This page records a search for the biaxial strain in the (110) plane that gives KMgSb (P4/nmm) a band gap of 1.186 eV, within 0.007 eV. All runs were made with PBEsol in Quantum ESPRESSO 7.5. The calculations were done on structures that had previously been relaxed with LDA. The runs are restricted to -4.5, -3, -1.5 and 0 %.

At 0 %, a value of 1.331 eV is found in the first run. Too high a value was returned by the first run, made at an extreme setting. This left settings on a single side, of which −3 % was taken next. It gave 1.239 eV.

About −4.7 % is obtained as a linear estimate from the last two runs. −4.5 % is the nearest setting available, and 1.185 eV is found there. The target of 1.186 eV is reached within the tolerance. No further settings were tried.